### Screening of films that contain selenium for a target ionisation energy

To identify which of 9 films that contain selenium reaches an ionisation energy of 6.01 eV within 0.06 eV, the ionisation energy is calculated candidate by candidate with PBEsol as implemented in VASP. As a starting point, the mean nearest-neighbour distance of each candidate, as determined in earlier calculations, is shown below.

| candidate | crystal structure | film | mean nearest-neighbour distance (Å) |
|---|---|---|---|
| TlBiTeSe(11-20) | R3m | 6.5 Å | 2.84 |
| Pb3TeSeS(110) | I4mm | 9.3 Å | 2.88 |
| Zn2HgTe2Se(100) | Imm2 | 6.4 Å | 2.55 |
| GeSb2Se4(11-20) | R-3m | 3.8 Å | 2.51 |
| MgBeSe2(11-20) | P3m1 | 7.8 Å | 2.27 |
| MgZn2SeS2(11-20) | P3m1 | 7.8 Å | 2.32 |
| Cd3TeSeS(010) | Cm | 6.5 Å | 2.56 |
| NaInTeSe(100) | C2/m | 12.0 Å | 2.80 |
| MgCd2Te2Se(11-20) | P3m1 | 8.9 Å | 2.66 |

The choice of candidates was guided by earlier results for films that contain selenium, according to which those with a larger mean nearest-neighbour distance mostly show a lower ionisation energy.

Calculation of MgCd2Te2Se(11-20) as the first candidate yields 5.55 eV.

The value is too low, and GeSb2Se4(11-20), having a smaller mean nearest-neighbour distance of 2.51 Å, is therefore examined. It gives 5.23 eV.

The rule of thumb is not borne out by GeSb2Se4(11-20), whose result lies further from the target. Factors other than the mean nearest-neighbour distance are evidently involved, and further candidates are calculated. To raise the result, a crystal with a smaller mean nearest-neighbour distance is selected: MgBeSe2(11-20) (2.27 Å). Its calculation yields 5.99 eV.

This crystal meets the target within the tolerance and is thus the one being looked for.